The question is which of 11 crystals that contain oxygen has a band gap of 2.5 eV, within 0.1 eV. I calculated the band gap with PBE in ABINIT, one candidate at a time. Before these calculations, the structures had been relaxed with PBEsol, which is another method. The mean atomic mass is already known for every candidate:

```
candidate  structure  mean atomic mass (u)
CaZnO2      I4_1/amd                 34.36
HfGeO4          Cmmm                 52.52
Hf2ZnHgO6        R32                 71.89
BaSrTi2O6      Fm-3m                 41.67
LiNO3           R-3c                 13.79
Ba2ScTaO6     P4/mmm                 59.66
KAlO2          Fd-3m                 24.52
ZnCO3           R-3c                 25.08
Zr3N2O3         Cmcm                 43.71
TiO2           Fd-3m                 26.62
ZnSnO2           R3m                 54.02
```

Among crystals that contain oxygen, the earlier data show mean atomic mass and band gap mostly moving in opposite directions: a higher mean atomic mass usually means a smaller band gap. The choice of candidates follows that.

Starting with ZnCO3, the calculated band gap is 3.8 eV. Since the result is above the target, I picked a crystal with a higher mean atomic mass, BaSrTi2O6 with 41.67 u, and got 1.9 eV. Going by a straight line through the last two results, the target sits at roughly 36.43 u in mean atomic mass. Next is CaZnO2 (34.36 u), the closest match left, at 2.6 eV. This crystal fits 2.5 eV, which means the search is over after three runs.